Which of the crystals that contain indium has the wanted maximum zone-centre phonon frequency without LO shift

Calculations with PBEsol in VASP 6.6.1, one candidate at a time, should find which of 16 crystals that contain indium has a maximum zone-centre phonon frequency without LO shift of 1126.9 cm⁻¹ within 40.0 cm⁻¹. The following table shows the mean atomic mass, known in advance for every candidate.

```json
[
  {"candidate": "Ga2InCu", "structure": "P4/mmm", "mean atomic mass (u)": 79},
  {"candidate": "GaInCu2O4", "structure": "P-3m1", "mean atomic mass (u)": 47},
  {"candidate": "ScIn2N3", "structure": "Immm", "mean atomic mass (u)": 53},
  {"candidate": "GaIn2P3", "structure": "Imm2", "mean atomic mass (u)": 65},
  {"candidate": "InH2F", "structure": "P4/mmm", "mean atomic mass (u)": 34},
  {"candidate": "TaInNi2", "structure": "Heusler", "mean atomic mass (u)": 103},
  {"candidate": "Y2Sc4InN7", "structure": "I4mm", "mean atomic mass (u)": 41},
  {"candidate": "AlInSbP", "structure": "R3m", "mean atomic mass (u)": 74},
  {"candidate": "AlIn3As3P", "structure": "Pm", "mean atomic mass (u)": 78},
  {"candidate": "YAl2InN4", "structure": "P-42m", "mean atomic mass (u)": 39},
  {"candidate": "MgGaInO4", "structure": "R3m", "mean atomic mass (u)": 39},
  {"candidate": "Cs2InAgF6", "structure": "Fm-3m", "mean atomic mass (u)": 60},
  {"candidate": "InBN2", "structure": "R3m", "mean atomic mass (u)": 38},
  {"candidate": "GaIn3As2P2", "structure": "Pmm2", "mean atomic mass (u)": 78},
  {"candidate": "InCu2Sn", "structure": "P-6m2", "mean atomic mass (u)": 90},
  {"candidate": "Ga2InBiO6", "structure": "P-3m1", "mean atomic mass (u)": 56}
]
```

Earlier results for crystals that contain indium guide the search. In these crystals, the maximum zone-centre phonon frequency without LO shift is mostly lower when the mean atomic mass is higher.

The first candidate, GaIn2P3, gives 360.5 cm⁻¹. The result lies below the target. We therefore turn to InH2F, whose mean atomic mass of 34 u is lower, and obtain 1639.2 cm⁻¹. A straight line through the last two results puts the target at a mean atomic mass of about 46 u. Among the crystals left, GaInCu2O4 comes nearest with 47 u, and it gives 724.3 cm⁻¹. A linear estimate from the last two results points to a mean atomic mass near 41 u. The closest remaining candidate is Y2Sc4InN7 (41 u), which yields 641.4 cm⁻¹. With Y2Sc4InN7, the result departs from the target despite the rule of thumb, so the mean atomic mass alone does not settle it. A lower mean atomic mass should raise the value, so we try YAl2InN4 (39 u) and find 657.0 cm⁻¹. This is too low, so the next candidate has a lower mean atomic mass: InBN2, with 38 u. It gives 1151.6 cm⁻¹. So the search ends here, with the crystal it looks for.